## RbLuAsI (R3m): adjusting pressure to reach a given lattice parameter a

We looked for the pressure that brings the lattice parameter a of RbLuAsI (R3m) to 4.1896 Å (tolerance 0.0100 Å), calculating with SCAN in VASP 6.6.1. Calculations can only be run at the following settings: 0, 1, 2 and 4 GPa.

The first run, at 1 GPa, gives 4.2566 Å. Because pressure usually shortens the lattice parameters, a result that is too high calls for a move towards 4 GPa. That run gives 4.1613 Å. The target is enclosed by 1 GPa and 4 GPa. A run at 2 GPa, between them, yields 4.2216 Å. No setting meets the tolerance. The target of 4.1896 Å lies between the results for the neighbouring settings 2 GPa and 4 GPa, but neither is close enough. The closer is 4 GPa, at 4.1613 Å. A straight line between the two results reaches the target at about 3.1 GPa.

All runs are collected in the following table, in the order in which they were performed.

```
pressure (GPa)   a (Å)
1               4.2566
4               4.1613
2               4.2216
```